The target is a maximum zone-centre phonon frequency without LO shift of 328.02 cm⁻¹, with a tolerance of 7.00 cm⁻¹, among 10 crystals with the rock-salt structure. Each candidate is calculated in turn with PET-OMat-S in UPET.

The table below lists the bulk modulus of each candidate, taken from earlier calculations.

| candidate | bulk modulus (GPa) |
|---|---|
| SnAs | 65.7 |
| HgTe | 51.5 |
| SnC | 141.0 |
| SrTe | 33.6 |
| TbN | 159.1 |
| BaS | 41.5 |
| LuN | 155.2 |
| SnSb | 48.4 |
| NbN | 268.9 |
| ScSb | 63.9 |

Earlier results for crystals with the rock-salt structure show that those with a higher bulk modulus mostly have a higher maximum zone-centre phonon frequency without LO shift. This guides the choice of candidates.

Starting with LuN, the calculation gives 172.43 cm⁻¹.

The result falls short of the target. Moving to a higher bulk modulus, the next candidate is NbN (268.9 GPa), which gives 329.30 cm⁻¹.

That makes it the crystal sought, and the search stops after two runs.